Searching crystals that contain antimony for a chosen band gap

Among 16 crystals that contain antimony, we look for one with a band gap of 3.885 eV, to within 0.100 eV. Each candidate is calculated in turn with PBE0, using VASP. The crystal structures were relaxed beforehand with PBE.

Each candidate's mean atomic mass is known in advance. Here they are.

| candidate | structure | mean atomic mass (u) |
|---|---|---|
| Al3InSb2P2 | Cm | 63 |
| Ga5Sb2As3 | Imm2 | 82 |
| NbSbO5 | Cc | 42 |
| Ba2LaSbO6 | Fm-3m | 63 |
| AlInSbP | R3m | 74 |
| Cs4Sb3As3 | Cm | 112 |
| AlBSbAs | P3m1 | 59 |
| Na2BiSbSe4 | Imma | 87 |
| K3SbS4 | Cmc2_1 | 46 |
| Al3SbAs2 | Cm | 59 |
| PbSbAsO6 | P312 | 56 |
| NaLiNbSbO6 | R3 | 34 |
| NaSc3HgSb4 | P-43m | 94 |
| GaAlSb2 | P3m1 | 85 |
| LiNbAgSbO6 | R3 | 43 |
| AlIn4SbP4 | Cm | 73 |

We are guided by earlier results for crystals that contain antimony, in which those with a higher mean atomic mass mostly show a smaller band gap.

We start with NbSbO5, which gives 4.374 eV.

Since the value is too high, we pick a candidate with a higher mean atomic mass. That is K3SbS4, at 46 u, which yields 4.038 eV.

That is too high, so we turn to a crystal with a higher mean atomic mass: PbSbAsO6, whose mean atomic mass is 56 u. It gives 3.872 eV.

The search is complete after three runs, since this crystal meets the requirement.